Which strain along [0001] under uniaxial stress gives BaTiO3 (R3m) the wanted transverse strain

PBEsol calculations in Quantum ESPRESSO are used to find the strain along [0001] under uniaxial stress that gives BaTiO3 (R3m) a transverse strain of 0.408 %. A result within 0.040 % counts as a match. Calculations can be run at -3, -1.5, +1.5 and +3 % and at no other settings.

The first run, at +1.5 %, gives −0.163 %. The last result was too low. The choice of the next setting follows from the fact that a crystal that is stretched in one direction usually shrinks across it. That setting is −3 %. It yields 0.425 %. That is within the allowed distance from 0.408 %. The search is complete. Interpolation between the runs puts an exact value of 0.408 % at about −2.87 %.